# Finding the pressure that gives TaNbCN (P3m1) a target lattice parameter a

We want to find the pressure at which TaNbCN (P3m1) has a lattice parameter a of 3.0022 Å, to within 0.0010 Å, using PBEsol in VASP. The settings open to us are 0, 2.5, 5 and 7.5 GPa, and no runs are possible in between.

At 0 GPa, the first calculation yields 3.0095 Å.

Our current value is too high. Physics points the way here: pressure usually shortens the lattice parameters. Following that, we moved to 5 GPa and obtained 2.9948 Å.

A straight line through the last two runs reaches the target at about 2.5 GPa. The nearest available setting is 2.5 GPa, and it gives 3.0021 Å.

That is close enough to the target of 3.0022 Å, and no further runs are needed.